For Ba2SrO3 (P-3m1), the task is to find the pressure at which the change in volume per atom equals -3.63 % to within 0.20 %. The runs below are PBE calculations done in GPAW 26.7.0. Calculations are available at 1, 2, 3 and 4 GPa and at no other settings.

The first run, at 2 GPa, gives -2.56 %. This is too high, and a single run does not show which way to go. So a second run is made at 3 GPa. It gives -3.72 %. This is within the tolerance, so the search ends after two runs. An interpolation between the runs places the exact value of -3.63 % near 2.92 GPa.